This memo reports a search among 9 crystals that contain nitrogen for one with a shear modulus of 163.1 GPa, to within 5.0 GPa. Candidates are calculated one after another with rev-vdW-DF2 using CP2K.

From earlier calculations, the formation energy of each candidate is:

| candidate | structure | formation energy (eV/atom) |
|---|---|---|
| InBSbN | P3m1 | 0.14 |
| TiNbN2 | P4/mmm | -1.58 |
| InN | wurtzite | -0.02 |
| YAl2InN4 | P-42m | -1.05 |
| ScN | rock salt | -2.22 |
| ScNbBr2N2 | P-6m2 | -0.96 |
| YAlN2 | R-3m | -1.49 |
| ScInN2 | R-3m | -0.99 |
| ScInN2 | P3m1 | -0.90 |

Within crystals that contain nitrogen, the formation energy and the shear modulus have tended to move in opposite directions: those with a higher formation energy mostly have a lower shear modulus. This informs the choice.

The first candidate is ScInN2 (R-3m), and its shear modulus comes out as 105.7 GPa. Too low. Moving to a lower formation energy, the next candidate is TiNbN2 (-1.58 eV/atom), which gives 164.3 GPa. The crystal meets the requirement, so no further candidates are checked. Total: two runs.